# Selecting a crystal with a set elastic constant C12 from crystals that contain lutetium

Task: find which of 12 crystals that contain lutetium has an elastic constant C12 of 16.4 GPa, within 3.0 GPa. The elastic constant C12 is calculated for one candidate at a time with PET-MAD-S 1.6 in UPET. Earlier calculations give the volume per atom of each candidate:

| candidate | structure | volume per atom (Å³) |
|---|---|---|
| LuCuHgAs2 | P3m1 | 21.856 |
| Lu6ZnPbC2 | P4/mmm | 20.905 |
| KLuF4 | R-3m | 15.275 |
| LuYAl4C4 | P4/m | 15.133 |
| LuCuPF | R3m | 15.139 |
| LuPd3 | Cu3Au type | 16.631 |
| Sr2LuVO6 | P4/mmm | 13.121 |
| Lu4Bi3P | Pm-3m | 27.099 |
| Lu6ZnSnC2 | P4/mmm | 20.739 |
| LuZn3As2P | P-6m2 | 24.767 |
| LuCdCuAs2 | P3m1 | 21.504 |
| Lu2ScCd9 | P-3m1 | 22.237 |

For crystals that contain lutetium, the elastic constant C12 is mostly lower where the volume per atom is larger, according to earlier results. The next candidate is chosen on this basis.

1. Lu6ZnPbC2 comes first and gives 43.1 GPa.
2. To lower the result, LuCuHgAs2 is tried, with a larger volume per atom of 21.856 Å³. It gives 41.6 GPa.
3. The result lies above the target, so the search moves to a larger volume per atom. Lu2ScCd9, at 22.237 Å³, gives 45.1 GPa.
4. The result for Lu2ScCd9 moved away from the target, against the rule of thumb, so volume per atom is not all that counts. The search continues. To lower the result, LuZn3As2P is tried, with a larger volume per atom of 24.767 Å³. It gives 58.9 GPa.
5. Against the rule of thumb, LuZn3As2P moved the result away from the target. Volume per atom alone does not decide, and the search goes on. To lower the result, Lu4Bi3P is tried, with a larger volume per atom of 27.099 Å³. It gives 16.5 GPa.

The crystal therefore meets the target 16.4 GPa, which completes the search.